The task is to locate the strain along [0001] under uniaxial stress for which the density of GaInP2 (P3m1) equals 4.467 g/cm³, with a tolerance of 0.007 g/cm³. All runs use PBEsol in VASP 6.6.1. Because the runs were restricted to 0, +1.2, +2.4 and +3.6 %, intermediate settings are not considered here.

The search begins at 0 %, where the result is 4.511 g/cm³.

As the result is too high and stretching a crystal usually lowers its density, the search moves to +2.4 %. That run gives 4.447 g/cm³.

The last two runs, joined by a straight line, point to roughly +1.7 %. Since +1.2 % is the nearest setting available, it is calculated next and gives 4.480 g/cm³.

The target 4.467 g/cm³ falls between the results for +1.2 % and +2.4 %, which are adjacent settings. Both miss the tolerance. Closest: +1.2 %, at 4.480 g/cm³. A straight line between the two results crosses the target near +1.7 %.